For GaBP2 (P-4m2), the task is to tune the biaxial strain in the (110) plane until the maximum zone-centre phonon frequency without LO shift is 683.93 cm⁻¹, within 1.00 cm⁻¹. Each setting is calculated with PBEsol in VASP. We can run the calculation at -1.2, 0, +1.2 and +2.4 %, but not at settings between these values.

At 0 %, the starting point, the result is 675.34 cm⁻¹.

This is too low. A single run says nothing about which way the value moves, so we tried +1.2 % as well and got 666.32 cm⁻¹.

From a linear estimate through the last two points, the target lies near -1.1 %. We ran the closest available setting, -1.2 %, and obtained 683.58 cm⁻¹.

The value is within the tolerance, and we stopped the search at this point, after three runs in total.